I want to find which of 13 crystals of space group C2/m has a maximum zone-centre phonon frequency without LO shift of 145 cm⁻¹, within 20 cm⁻¹. I calculate the maximum zone-centre phonon frequency without LO shift one candidate at a time with PET-MAD-S 1.6 in UPET.

I list the volume per atom of each candidate here, as known from earlier calculations.

```
candidate  volume per atom (Å³)
Y2Sc3AlN6                11.965
In5Ag2                   22.549
Sn5PbTe6                 33.022
Ti2WMoC4                 10.213
Ca4NbAsS8                23.402
YSc4N5                   11.969
Ti2NbVN4                  9.614
La5AsN4                  20.139
K5Br2Cl3                 33.025
Ca4NbPS8                 22.588
Ca4NbBiS8                25.296
TaWSi2Ge2                14.674
AlGaS3                   18.977
```

The choice is guided by earlier results for crystals of space group C2/m, where a larger volume per atom has mostly come with a lower maximum zone-centre phonon frequency without LO shift. My first calculation is for TaWSi2Ge2. The result is 333 cm⁻¹. Too high, so I move to a larger volume per atom and pick In5Ag2 (22.549 Å³). The result is 133 cm⁻¹. I stopped here, since this crystal fits the target of 145 cm⁻¹.